FeHSe2 (Pnnm) and biaxial strain in the (001) plane: a step-by-step search for a wanted strain normal to the plane

Here we search for the biaxial strain in the (001) plane that brings the strain normal to the plane of FeHSe2 (Pnnm) to 0.62 %, to within 0.10 %. Each trial is a calculation with PBE in VASP 6.6.1. Only -2, -1, +1 and +2 % are available as settings for the runs, and any answer must be chosen from among them.

To get started, we calculate at +1 % and obtain -0.62 %.

Because the current value is too low, we need to push it the other way. Here a basic physical fact helps: a crystal that is stretched in a plane usually gets thinner across it. Following it, we choose -1 % and obtain 0.64 %. This is close enough to 0.62 % to count as a match, so no further runs are needed. In total we made two runs.